Among 12 films with (100) faces that contain germanium, which one has a work function of 4.25 eV? The tolerance is 0.04 eV. Candidates are calculated one after another with PBEsol in GPAW 26.7.0. The candidates and their mean nearest-neighbour distances, known from earlier calculations, are shown in the table below.

```
candidate       crystal structure                     film  mean nearest-neighbour distance (Å)
TiGe2(100)                   Fddd                    6.2 Å                                2.546
Pt2SiGe(100)               Pmn2_1                    7.2 Å                                2.408
NiPdGe2(100)               Pmn2_1                    5.3 Å                                2.355
WSiGe(100)                 P4/nmm                    8.1 Å                                2.573
Cu2GeSe3(100)                Imm2                    6.0 Å                                2.352
SrCu2Ge2(100)              I4/mmm                    8.4 Å                                2.560
SiGe2C(100)                Pmn2_1                    7.7 Å                                2.064
CdGeTe2(100)                    –  12 Å, Cd at the surface                                2.873
NbWSi2Ge2(100)               C2/m                   12.2 Å                                2.603
PdPtSiGe(100)              Pmn2_1                    5.3 Å                                2.408
Hf3Ge2(100)                P4/mbm                    7.1 Å                                2.688
TiGeSb(100)                     –   7 Å, Sb at the surface                                2.677
```

Earlier results for films with (100) faces that contain germanium show that those with a larger mean nearest-neighbour distance mostly have a smaller work function. This trend guides the choice of candidates. We start with PdPtSiGe(100). The calculation gives 4.70 eV. Too high, so we move to a larger mean nearest-neighbour distance. The candidate is TiGeSb(100), at 2.677 Å. The calculation yields 4.24 eV. The tolerance is met by this crystal. The search took two runs in total.